The aim was a uniaxial stress of −2.696 GPa for BaSrTi2O6 (P4/mmm), within 0.300 GPa, by adjusting the strain along [001] under uniaxial stress. All runs were PET-MAD-S 1.6 calculations in UPET. I should mention that I'm limited to -1, -0.5, +0.5 and +1 %, and runs at any other setting aren't possible.

At +1 %, the starting point, the result was 2.495 GPa. So far the value had come out too high. As more stretching needs more tensile stress, the sensible next step was +0.5 %, and that run gave 1.232 GPa. Fitting a straight line to the last two runs points to about −1.06 %. The run at −1 %, as close to that as the settings allow, gave −2.836 GPa. That falls within the tolerance, so no further runs were needed.